Finding the strain along [0001] under uniaxial stress that gives SiC (R3m) a target transverse strain

At which strain along [0001] under uniaxial stress does the transverse strain of SiC (R3m) come to -0.16 %, within 0.02 %? To answer this, PET-OMAD-S+D3(BJ) calculations are run in UPET at several settings. The set of settings for which runs can be carried out is fixed to -1.6, -0.8, +0.8 and +1.6 %.

The starting point is +0.8 %, and the result there is -0.08 %.

Because a crystal that is stretched in one direction usually shrinks across it, and the value so far is too high, the workflow moves to +1.6 %. This run gives -0.15 %.

The search is complete after two runs, because this value is within the tolerance.